**A target band gap among crystals that contain nitrogen**

One at a time, 13 crystals that contain nitrogen are calculated with LDA in SIESTA until one gives a band gap of 0.658 eV within 0.100 eV. The structures used here come from relaxations with r2SCAN.

For every candidate, mean atomic mass is known in advance:

```
candidate    structure  mean atomic mass (u)
TaCr2CN2          P3m1                 54.16
Hf3Ge3N8           P-6                 61.82
GaAlN2              Cm                 31.18
Sc2Al3BN6           Cm                 22.14
Y2ScInN4          Cmme                 49.20
Al5In3N8          P3m1                 36.96
AlGaInN3        P6_3mc                 42.26
AlGaIn2N4        I-42m                 47.80
Sc2Al2In3N7        R3m                 41.88
HfGe2N4            R3m                 54.25
NbN             I4_1md                 53.46
TaNb5N6             R3                 60.79
RuMoN2            R-3m                 56.26
```

The choice of candidates relies on a trend from earlier results for crystals that contain nitrogen: a higher mean atomic mass mostly goes with a smaller band gap. The calculation for NbN comes first and returns 0.255 eV. Since the value is too low, Y2ScInN4 is tried next, having a lower mean atomic mass of 49.20 u. It yields 0.674 eV. Matching the target of 0.658 eV, this crystal is the one sought, found after two runs.